Which share of Si replaced by Ge gives Si5SnC6 (Cm) a lattice parameter b of 3.254 Å? A result within 0.005 Å counts as a hit. Runs are made with r2SCAN in GPAW 26.7.0. Settings in between cannot be run. The allowed settings are 0, 20, 60, 80 and 100 %.

At 0 %, the first run gives 3.163 Å. The first run sits at one end of the available settings. Its value is too low. Settings on one side remain to be tried. Next comes 60 %, with a result of 3.240 Å. A straight line through the last two runs reaches the target at about 71 %. The nearest available setting is 80 %. It gives 3.265 Å. The target, 3.254 Å, falls between the results for 60 % and 80 %. No setting lies between these two. Neither result is close enough. The best available is 80 %, which gives 3.265 Å. Linear interpolation puts the target at about 71 %.